## Finding the biaxial strain in the (001) plane for a set minimum direct gap in Al2Ga5InN8 (I-4m2)

The search varies the biaxial strain in the (001) plane until the minimum direct gap of Al2Ga5InN8 (I-4m2) matches 1.64 eV within 0.01 eV, using PBEsol in VASP. Only the settings -0.5, 0, +0.5 and +1 % are available for this search.

At 0 %, the first calculation gives 1.72 eV. That exceeds the target. To learn which way to go, a second run at +1 % follows and returns 1.62 eV. The target lies between the results at 0 % and +1 %, so the next run uses +0.5 %, which lies between them. It gives 1.67 eV. The settings +0.5 % and +1 % are neighbours, and the target of 1.64 eV lies between their results, but neither result falls within the tolerance. The closest is +1 %, with 1.62 eV. A straight line between the two results reaches the target at about +0.80 %.